The search seeks, among 13 crystals of space group I4/mcm, one with a mean nearest-neighbour distance of 2.503 Å to within 0.020 Å, calculating each candidate in turn with r2SCAN in GPAW. Known values of mean atomic mass for the candidates are as follows.

| candidate | mean atomic mass (u) |
|---|---|
| CdPbSe2 | 119 |
| WAs2 | 111 |
| LiGaTe2 | 83 |
| GaTlTe2 | 132 |
| LiInSe2 | 70 |
| InAgI2 | 119 |
| Hf2Ge | 143 |
| GaAgTe2 | 108 |
| In2Ag | 113 |
| NaGaS2 | 39 |
| CdPbTe2 | 144 |
| PbS2 | 90 |
| InTe | 121 |

In earlier results for crystals of space group I4/mcm, those with a higher mean atomic mass mostly showed a larger mean nearest-neighbour distance. Candidates are chosen with this in mind.

1. Starting with CdPbSe2, the result is 2.838 Å.
2. To lower the result, LiInSe2, with a lower mean atomic mass of 70 u, is calculated next: 2.763 Å.
3. Too high, so the search turns to a lower mean atomic mass, choosing NaGaS2 (39 u), which gives 2.498 Å.

It is thus the crystal sought, found after three runs.